We want to find the share of Se replaced by S at which Cs5AgSe3 (P-62m) has a lattice parameter c of 5.192 Å, to within 0.008 Å. The calculations use PBE in GPAW. Keep in mind that the runs are limited to 0, 33.3, 66.7 and 100 %.

Our first calculation is at 33.3 %, and it gives 5.296 Å.

The value is too high, and one run alone does not show the direction, so we add a run at 100 %. Result: 5.194 Å.

This is within the tolerance, and no further runs are needed.